**Reaching a target maximum zone-centre phonon frequency without LO shift in HfVWC3 (P-3m1) by varying the pressure**

The task is to find the pressure that brings the maximum zone-centre phonon frequency without LO shift of HfVWC3 (P-3m1) to 663.06 cm⁻¹, within 3.00 cm⁻¹. Each run is a MACE-MPA-0 calculation in MACE 0.3.16. Only the settings 0, 5, 10 and 15 GPa are open to us.

First run: at 0 GPa, the result is 641.31 cm⁻¹. The first run used an extreme setting. Its value is too low. Only settings on one side remain. The next run uses 10 GPa. It gives 672.85 cm⁻¹. Fitting a straight line to the last two runs gives about 6.9 GPa. So the next run is at 5 GPa. It gives 657.65 cm⁻¹. 5 GPa and 10 GPa are neighbouring settings. The target of 663.06 cm⁻¹ lies between their results. Neither result is within the tolerance. The closest run is 5 GPa, at 657.65 cm⁻¹. A straight line between the two results reaches the target at about 6.8 GPa.